**Which of the crystals that contain hafnium has the wanted formation energy**

The target is a formation energy of −0.4948 eV/atom, within 0.1000 eV/atom, among 12 crystals that contain hafnium. Each candidate's formation energy is calculated in turn with LDA in VASP. Below is the volume per atom of each candidate, taken from earlier calculations.

\begin{tabular}{lr}
\hline
candidate & volume per atom (Å³) \\
\hline
Hf2GeSnO8 (Immm) & 11.348 \\
Hf3Si3N8 (P-6) & 13.138 \\
HfTiOs2As2 (Amm2) & 15.275 \\
HfSnSeS3 (Cm) & 22.255 \\
HfTaCrN3 (P3m1) & 9.841 \\
KLaHf2O6 (Pmm2) & 13.312 \\
SrHfPt2 (Amm2) & 20.793 \\
Hf3Ta2Ga3 (P6\_3/mcm) & 17.458 \\
HfTiO4 (I4\_1md) & 11.098 \\
HfSi2 (Cmcm) & 15.639 \\
Hf2TiTaO8 (Pmm2) & 10.192 \\
Hf2NbIrO8 (Cmm2) & 11.584 \\
\hline
\end{tabular}

The choice of candidates rests on earlier results for crystals that contain hafnium: those with a larger volume per atom mostly have a higher formation energy.

For Hf3Si3N8, the first candidate, the result is −1.4710 eV/atom. The result is below the target, so I took HfSi2, with a larger volume per atom of 15.639 Å³. It gives −0.6687 eV/atom. That is too low, so the next candidate has a larger volume per atom: Hf3Ta2Ga3, at 17.458 Å³. It gives −0.4781 eV/atom. So this crystal is the one that was wanted, and no further candidates need to be checked.